Selecting from films that contain tin by ionisation energy

Which of 11 films that contain tin has an ionisation energy of 4.60 eV, within 0.04 eV? We calculate the ionisation energy one candidate at a time with PBE in VASP. Geometries come from an earlier relaxation with PBEsol.

Each candidate's band gap, taken from earlier calculations, is listed in the table.

| candidate | crystal structure | film | band gap (eV) |
|---|---|---|---|
| Ge3Sn3Te3SeS2(010) | Cm | 18.6 Å | 0.52 |
| Ge3Sn3S4O8(001) | – | 8 Å, S at the surface | 0.51 |
| Ge3Sn(11-20) | P3m1 | 6.2 Å, H-capped | 1.78 |
| Ge2SnTe3(010) | Cm | 6.4 Å | 0.48 |
| Si2Sn(101) | I4_1/amd | 4.0 Å, H-capped | 1.18 |
| GeSn(110) | zinc blende | 10.8 Å, H-capped | 0.51 |
| Sn3Se2S(10-10) | P-3m1 | 14.4 Å | 0.23 |
| GeSnTeS(11-20) | R3m | 4.2 Å | 1.03 |
| SnF2(001) | P4_12_12 | 10.3 Å | 2.91 |
| Si3Sn(11-20) | R3m | 8.1 Å, H-capped | 1.17 |
| Ge2Sn(11-20) | P3m1 | 6.3 Å, H-capped | 1.00 |

The choice is guided by earlier results for films that contain tin: those with a larger band gap mostly have a higher ionisation energy. The calculation begins with Ge3Sn3Te3SeS2(010) and yields 4.53 eV. The value is too low. Ge2Sn(11-20), with a larger band gap (1.00 eV), gives 4.59 eV. The search ends with Ge2Sn(11-20), whose value of 4.59 eV meets the target.